Which of 11 crystals that contain antimony gives a density of 4.761 g/cm³? We accept results within 0.200 g/cm³. Calculations use PET-OMAD-S in UPET, one candidate at a time.

We list the mean atomic mass of each candidate, which is already known.

```
candidate            mean atomic mass (u)
OsSb2 (Pnnm)                        144.6
Cd4AgAu3Sb4 (P-43m)                 136.3
Mg4CuBi2Sb3 (Pm)                     94.4
AlIn2Sb2N (Imm2)                     85.7
Al3InSb4 (Amm2)                      85.4
Al3Ga3Sb2As4 (Pm)                    69.4
GeSnSb4Se8 (Cm)                      93.6
GaSb (Pa-3)                          95.7
AlGa3SbAs3 (P3m1)                    72.8
AlIn3Sb4 (Amm2)                     107.3
Al4SbAs2P (Pmm2)                     51.3
```

Earlier results for crystals that contain antimony show a trend. Those with a higher mean atomic mass mostly have a higher density. We use this to guide the choice. The first candidate is OsSb2. Its density comes out as 11.307 g/cm³. Since the value is too high, we look for a lower mean atomic mass. Al3Ga3Sb2As4 has 69.4 u. It gives 4.656 g/cm³. This crystal meets the target of 4.761 g/cm³ within the tolerance. We stop here, after two runs.